# Picking one of the crystals of four elements by its minimum direct gap

The task was to find a crystal with a minimum direct gap of 1.24 eV, within 0.10 eV, among 12 crystals of four elements. Calculations used r2SCAN in VASP, one crystal after another. The mean atomic mass did not need calculating. It was known for all candidates, as follows.

| candidate | structure | mean atomic mass (u) |
|---|---|---|
| MgZnSiO4 | Imma | 26.0 |
| In2CoAg3O6 | C2/m | 59.0 |
| La2HfSe2N2 | P-6m2 | 91.8 |
| KLiNb2O6 | C2 | 32.8 |
| ZnAg2SnS4 | Pmn2_1 | 66.0 |
| SrLi3GaTe4 | P-43m | 76.5 |
| ZnInNO | Pmc2_1 | 52.6 |
| La2ScTaO7 | Cmmm | 56.0 |
| YSc4InN6 | P2/m | 39.0 |
| SnPbB2O6 | R-3 | 44.4 |
| AlInB2N4 | Pm | 27.4 |
| LaCN2F | Cmcm | 39.6 |

Among crystals of four elements, a higher mean atomic mass had mostly gone with a smaller minimum direct gap in earlier results. We used this to choose.

First came SnPbB2O6. Its minimum direct gap was 4.58 eV. This was too high. We picked La2HfSe2N2, with a higher mean atomic mass of 91.8 u. The result was 0.27 eV. A linear estimate placed the target at a mean atomic mass of about 81.1 u. Among the remaining crystals, SrLi3GaTe4 was closest at 76.5 u. It came out at 1.19 eV. This crystal met the target of 1.24 eV. The search ended.